We look for the share of Ba replaced by Sr at which Ba2ScNbO6 (P4/mmm) has a mean nearest-neighbour distance of 2.1486 Å, within 0.0020 Å. The runs use PBE in Quantum ESPRESSO. Admissible settings: 0, 25, 50, 75 and 100 %. No intermediate values can be computed.

The search begins at 25 %, where the value is 2.1754 Å. The value lies above the target. With only one run, the direction is unknown, so 0 % is tried next. It yields 2.1871 Å. A line through the last two points meets the target at about 82 %. The run at 75 %, the nearest setting, yields 2.1553 Å. From the last two runs, a straight line puts the target near 91 %. Taking the closest setting, 100 %, gives 2.1473 Å. The deviation from the target 2.1486 Å is within the tolerance. The search ends here.